**Density of SiH9C3Cl (P2_1/m) as a function of pressure**

For SiH9C3Cl (P2_1/m), the pressure is adjusted until the calculated density lies within 0.008 g/cm³ of 1.224 g/cm³. All runs use HSE06+D3 in VASP. Only the settings 0, 0.5, 1 and 1.5 GPa can be computed.

Starting at 0 GPa, the result is 1.152 g/cm³. Present result: too low. Relevant relation: pressure raises the density. Next setting: 1 GPa. Result at 1 GPa: 1.272 g/cm³. From the last two runs a linear estimate gives about 0.60 GPa, so the next run is at 0.5 GPa, the nearest setting to it. It returns 1.219 g/cm³. The tolerance is met, and no further runs are needed. The search took three runs.